## The volume per atom of ScHf5 (P-62m) as a function of pressure

We want to find the pressure at which ScHf5 (P-62m) has a volume per atom of 22.21 Å³, to within 0.05 Å³. The calculations use PET-MAD-S 1.6 in UPET. Calculations can be done at 0, 1, 2, 3 and 4 GPa and at no other settings.

A first run at 4 GPa comes out at 21.67 Å³. So far the result is too low. We know that pressure lowers the volume per atom. That points us to 2 GPa, and this run gives 22.18 Å³. That is within the tolerance, so the search ends here after two runs.